Problem: which of 16 crystals that contain aluminium has an effective electron mass of 0.45 mₑ, within 0.06 mₑ? The effective electron mass is calculated with PBEsol in FLEUR MaX-R8.1, one candidate at a time. The structures used here are those relaxed with PBE. The table gives the band gap of the candidates, taken from earlier calculations.

| candidate | structure | band gap (eV) |
|---|---|---|
| ZnAl2O4 | spinel | 3.75 |
| AlGaAg2Se4 | I-4 | 0.54 |
| LuYAl2O6 | P-3m1 | 3.36 |
| GaAlN2 | P-4m2 | 2.60 |
| Y2AlGaO6 | R-3 | 4.63 |
| ScAlGaN3 | Imm2 | 1.59 |
| LuScAl2O6 | P-3m1 | 3.73 |
| Al4P3N | P-43m | 0.46 |
| AlGaInP3 | Imm2 | 1.27 |
| Al3AsP2 | P3m1 | 1.26 |
| LaLuAl2O6 | R32 | 4.82 |
| Mg2TaAlO6 | P4/mmm | 1.69 |
| LaAlO3 | cubic perovskite | 3.38 |
| AlInO3 | I4/mcm | 0.70 |
| YSc4Al2N7 | C2/m | 0.34 |
| La2AlGaO6 | R-3 | 4.27 |

Among crystals that contain aluminium, a larger band gap has mostly gone with a larger effective electron mass in earlier results. The search uses this as a guide.

The search begins with AlGaAg2Se4, which gives 0.08 mₑ. Since the value is below the target, we move to a larger band gap and take ScAlGaN3, whose band gap is 1.59 eV. The result is 0.49 mₑ. The result is within the tolerance, so this is the crystal that was looked for.